**Search among crystals of space group P6_3/mmc that contain carbon for a given formation energy**

Target: a formation energy of -0.64 eV/atom ± 0.07 eV/atom. Candidates: 14 crystals of space group P6_3/mmc that contain carbon. Method: PBEsol, Quantum ESPRESSO, one candidate per run. Earlier calculations give the following values of volume per atom for the candidates.

```
candidate,volume per atom (Å³)
Zr2CS,15.017
Ti2CS,12.081
Nb2GaC,14.145
Ta2GaC,13.960
AgBC,10.006
Ti2Al3C4,10.632
Ta3RuC2,12.711
AlMo3C2,12.191
Hf2CS,14.476
HfTa3C2,14.069
Nb2InC,15.453
ReC2,9.433
Zr2Al3C4,11.835
CrMoC2,9.180
```

Among crystals of space group P6_3/mmc that contain carbon, earlier calculations indicate that a larger volume per atom usually goes with a lower formation energy, and the search is guided accordingly.

Candidate 1: ReC2. Result: 1.33 eV/atom. The result exceeds the target. The next candidate therefore has a larger volume per atom: Zr2CS (15.017 Å³), which gives -1.50 eV/atom. On a linear estimate the target corresponds to a volume per atom of about 13.320 Å³. Among those left, Ta3RuC2 lies closest with 12.711 Å³. Its result is -0.52 eV/atom. Since the value lies above the target, Ta2GaC is chosen for its larger volume per atom of 13.960 Å³. Its result is -0.59 eV/atom. This crystal is therefore the one sought, and no further candidates are examined.